**Selection among crystals of four elements by density**

This memo records a search among 11 crystals of four elements for a density of 6.9 g/cm³ within 0.2 g/cm³, calculating one candidate at a time with PBEsol in Quantum ESPRESSO.

Each candidate's mean atomic mass is available in advance, as listed:

| candidate | mean atomic mass (u) |
|---|---|
| Li2LaAlO4 (C2/m) | 30 |
| YSc2GaN4 (I4/mmm) | 38 |
| Ta2Nb2WGe5 (R-3m) | 109 |
| Li2HClO (Pnma) | 13 |
| Na2CaOF2 (P4/mmm) | 23 |
| NiAgPI (R3m) | 81 |
| HfGeSnC (R3m) | 95 |
| BeCd3SeS3 (R3m) | 65 |
| Sr2ZrNbO6 (Fm-3m) | 46 |
| MnGa2SiO6 (P-6m2) | 32 |
| ZrHf2TiO8 (Pmm2) | 52 |

Among crystals of four elements, mean atomic mass and density mostly rise together in earlier results: a higher mean atomic mass goes with a higher density. The search uses this.

First run: Sr2ZrNbO6, giving 5.6 g/cm³. Since the value falls short of the target, BeCd3SeS3 is chosen next for its higher mean atomic mass of 65 u. Result: 4.8 g/cm³. Contrary to expectation, the result for BeCd3SeS3 moved away from the target. This shows that the mean atomic mass does not account for everything. The search continues from here. Since the value falls short of the target, HfGeSnC is chosen next for its higher mean atomic mass of 95 u. Result: 8.2 g/cm³. Joining the last two results by a straight line gives a mean atomic mass of roughly 84 u for the target. The closest candidate left is NiAgPI, with 81 u. It gives 6.8 g/cm³. This crystal is the one sought. The search is complete.